Using PET-OMat-S in UPET, we look for the strain along [001] under uniaxial stress at which ZnSnP2 (I-42d) has a volume per atom of 23.273 Å³, give or take 0.010 Å³. We can only run the calculation at -0.8, 0, +0.8 and +1.6 %.

The starting point is 0 %, with a result of 23.211 Å³. With the value too low at this point, the physics helps: stretching a crystal usually gives it more volume. Following that, the next setting is +1.6 %, which gave 23.346 Å³.

From a straight line through the two latest points, the target should lie near +0.73 %. At +0.8 %, the nearest available setting, we get 23.279 Å³. That falls within the tolerance, which finishes the search after three runs.

Here is a summary of all the runs above, listed in the order we ran them.

| strain (%) | volume per atom (Å³) |
|---|---|
| 0 | 23.211 |
| 1.6 | 23.346 |
| 0.8 | 23.279 |